**Finding the shear strain between [110] and [001] at which Sn (I4_1/amd) reaches a given mean nearest-neighbour distance**

The task is to determine at which shear strain between [110] and [001] the mean nearest-neighbour distance of Sn (I4_1/amd) comes to 3.022 Å within 0.001 Å. Each run is an r2SCAN calculation in GPAW 26.7.0. Runs are available only at 0, +2.25, +4.5 and +6.75 %, and no intermediate settings may be used.

The first run, at 0 %, gives 3.033 Å. With the first setting taken from one end of the range, the value it gives is too high, and so the search can only continue in one direction. Moving on to +4.5 %, we obtain 3.025 Å. A linear estimate from the last two points puts the target at roughly +6.2 %, so the next run is at +6.75 %, the nearest setting we can use. It yields 3.022 Å. This is within the tolerance of the target, so the search ends here.

All of the runs described above appear in the following table, kept in their original order.

| strain (%) | mean nearest-neighbour distance (Å) |
|---|---|
| 0 | 3.033 |
| 4.5 | 3.025 |
| 6.75 | 3.022 |